One by one, 12 crystals that contain oxygen are calculated with SevenNet-l3i5+D3(BJ) in SevenNet 0.13.0, with the goal of finding a density of 5.31 g/cm³ within 0.10 g/cm³. The table below lists the mean atomic mass of each candidate, which is already known.

| candidate | mean atomic mass (u) |
|---|---|
| SrLa2SnO6 (R32) | 58.01 |
| SrCaZr2O6 (P4/mmm) | 40.61 |
| Sr3TaAl3Si2O14 (P321) | 35.00 |
| Si3GeO8 (Cmmm) | 23.74 |
| HfIn2SiO7 (Cm) | 49.84 |
| HfTiPb2O6 (P4mm) | 73.68 |
| LaYSc2O6 (R32) | 41.37 |
| LaMg2TaO6 (C2/m) | 46.45 |
| LiGaO2 (P4/mmm) | 27.17 |
| ZrHf3O8 (C222) | 62.89 |
| TiSnPb2O6 (Pmm2) | 67.70 |
| Sr3TaGa3Si2O14 (P321) | 40.57 |

Earlier results give a useful pointer here: among crystals that contain oxygen, those with a higher mean atomic mass tend, in most cases, to have a higher density as well. The first candidate is Sr3TaGa3Si2O14, and its density comes out as 5.05 g/cm³. As the value is too low, the next candidate should have a higher mean atomic mass. For LaYSc2O6, with 41.37 u, the calculation gives 5.31 g/cm³. This crystal is therefore the one being looked for, and the search stops.